At which pressure does the mean nearest-neighbour distance of TaN (WC type) reach 2.2092 Å, within 0.0020 Å? Calculations with r2SCAN in the unnamed plane-wave code answer this. The available settings are 0, 3, 6 and 12 GPa. Runs at other settings are not possible.

The search starts at 0 GPa with a result of 2.2257 Å.
The current value is too high. Since pressure usually brings the atoms closer together, the next run uses 3 GPa, which gives 2.2197 Å.
Drawing a straight line through the last two runs puts the target at about 8.3 GPa. The run at 6 GPa, nearest to it, gives 2.2139 Å.
Since the last step fell short, the next run goes on to 12 GPa and gives 2.2030 Å.
No setting meets the tolerance. 6 GPa and 12 GPa are neighbours whose results bracket 2.2092 Å, and the closer of the two is 6 GPa at 2.2139 Å. Linear interpolation places the target near 8.6 GPa.